Electron affinity of NaLiCl2 (R-3m) as a function of thickness of a film with (11-20) faces

The thickness of a film with (11-20) faces at which the electron affinity of NaLiCl2 (R-3m) reaches 1.453 eV, within 0.006 eV, is sought by calculations with HSE06@PBE in GPAW. The geometries used here were obtained from an earlier relaxation with PBEsol. The available settings are limited to 5.6, 7.5, 9.4 and 11.3 Å.

A value of 1.510 eV results from the initial run at 7.5 Å. The value exceeds the target. Since the direction is not known from a single run, a second run is made at 5.6 Å, giving 1.576 eV. The change moved away from the target. The next run is therefore made on the other side, at 11.3 Å, giving 1.437 eV. Since the target falls between the values at 7.5 Å and 11.3 Å, the next run is made at 9.4 Å, between them. It gives 1.452 eV. With this, 1.453 eV is reached within the tolerance, and no further setting is tried.